Which of the films with (100) faces has the wanted electron affinity

Problem: which of 9 films with (100) faces has an electron affinity of 4.1 eV, to within 0.1 eV? We calculate the electron affinity with HISS in the unnamed plane-wave code, one candidate at a time. Each crystal structure was first relaxed with HSE06, and the calculations started from these geometries. The band gap of every candidate is already known from previous calculations. The values are collected here:

```
candidate        crystal structure    film  band gap (eV)
Sn2Te5(100)                   C2/m  11.7 Å           1.53
SrAlGaSe4(100)              P4/nbm   7.7 Å           3.83
CdSn4Se5(100)                 I4/m   9.3 Å           1.17
Mg2ZnCdSe4(100)              I-42m   8.9 Å           1.46
Pb7Se2S5(100)                 C2/m   8.2 Å           1.88
CdHg2Se2S(100)              Cmc2_1  19.2 Å           1.51
InAg2BS4(100)                  I-4  11.1 Å           2.70
Zn3Hg2Se5(100)                Imm2   6.2 Å           2.50
Cd2SiSnP4(100)                 I-4   5.8 Å           1.64
```

Previous results for films with (100) faces indicate that the electron affinity is mostly smaller when the band gap is larger. That helps us choose among the candidates. For Cd2SiSnP4(100), the first crystal we calculate, the electron affinity is 3.6 eV. With the value too low, the next choice is Mg2ZnCdSe4(100), which has a smaller band gap of 1.46 eV and gives 5.4 eV. From the last two results, a linear estimate gives a band gap of about 1.59 eV. Among the crystals not yet calculated, Sn2Te5(100) is closest with 1.53 eV. Its result is 3.7 eV. As the value falls short of the target, the next candidate is chosen with a smaller band gap. This is CdHg2Se2S(100) (1.51 eV), which yields 4.9 eV. So the search finds nothing. Taken together, the results and the search rule say the band gap of the wanted crystal should lie between 1.51 eV and 1.53 eV. When we check the candidates still left, none lies in that range. For the record, the best result was 3.7 eV, for Sn2Te5(100).